This example shows how to search 12 crystals of space group I4/mmm that contain molybdenum for a density of 9.969 g/cm³, to within 0.300 g/cm³, by calculating the density of one candidate at a time with PBE in VASP. The table below lists the mean atomic mass of each candidate, which is already known.

| candidate | mean atomic mass (u) |
|---|---|
| CrMo2 | 81 |
| Ta2MoC3 | 82 |
| HfMo2Si2 | 85 |
| WMo4 | 114 |
| Zr2NbMo2C5 | 53 |
| MoGe2 | 80 |
| Mo | 96 |
| Al3Mo2 | 55 |
| NbV2Mo2C5 | 45 |
| Nb2WMo2 | 112 |
| Al2Mo | 50 |
| TaMo2 | 124 |

For crystals of space group I4/mmm that contain molybdenum, earlier results suggest that the density is mostly higher where the mean atomic mass is higher. This is our guide in choosing the next candidate.

First, Al3Mo2: the calculation gives 5.846 g/cm³. That falls short of the target, so we choose a candidate with a higher mean atomic mass, namely Mo at 96 u. The calculation gives 9.870 g/cm³. This is close enough, so this crystal is our answer after two runs.